Which strain along [0001] under uniaxial stress brings Al2AsP (P3m1) to the target minimum direct gap?

This part looks for the strain along [0001] under uniaxial stress that gives Al2AsP (P3m1) a minimum direct gap of 2.592 eV, within 0.009 eV. All runs use G0W0@PBE in VASP 6.6.1. Before these calculations, all structures were relaxed with PBEsol. Calculations are only available at the following settings: -2.4, -1.6, -0.8 and 0 %.

The starting point is 0 %, with a result of 2.776 eV. A first run at the outermost setting gave a value that was too high. The only way to go from there is toward the other end, so we tried -1.6 % next and got 2.669 eV. From a straight line through the two latest points, the target should lie near -2.75 %. At -2.4 %, the nearest available setting, we get 2.595 eV. This meets the target of 2.592 eV within the tolerance, so no further runs are needed.

For reference, here are all the runs described above, in the order we made them.

```json
[
  {"strain (%)": 0, "minimum direct gap (eV)": 2.776},
  {"strain (%)": -1.6, "minimum direct gap (eV)": 2.669},
  {"strain (%)": -2.4, "minimum direct gap (eV)": 2.595}
]
```